The goal is a crystal with a bulk modulus of 210.0 GPa, within 7.0 GPa, from a pool of 12 crystals that contain nitrogen. Calculations with PET-OMAD-S, run in UPET, check the candidates one by one.

The following table lists the formation energy of the candidates, known from earlier calculations.

```
candidate,structure,formation energy (eV/atom)
HfTiN2,P-6m2,-1.857
GaIn5N6,P31m,-0.102
CdSiN2,P3m1,-0.238
HfSnN2,Ima2,-0.844
Al2In3Sb3N2,Imm2,-0.009
YSc2InN4,Cccm,-1.422
SiGe3Sn2N8,Pm,-0.192
KLi3H8N4,I-4,-0.529
Ga2AsN,P-4m2,-0.166
Y3GaN4,P-43m,-1.212
Hf4CN2,I-4m2,-1.448
Zr2Hf2CN3,Cmmm,-1.763
```

A pattern from earlier results for crystals that contain nitrogen helps here: those whose formation energy is higher mostly have a bulk modulus that is lower.

Calculated first, HfSnN2 yields a bulk modulus of 83.9 GPa. The result lies below the target. We move to a crystal with a lower formation energy, HfTiN2 (−1.857 eV/atom), and get 242.9 GPa. A linear estimate from the last two results points to a formation energy near −1.647 eV/atom. The closest remaining candidate is Zr2Hf2CN3, with −1.763 eV/atom, and its result is 240.7 GPa. Since the result is too high, the search turns to Hf4CN2, whose formation energy is higher at −1.448 eV/atom. Its result is 212.1 GPa. This crystal meets the target, and the search stops here.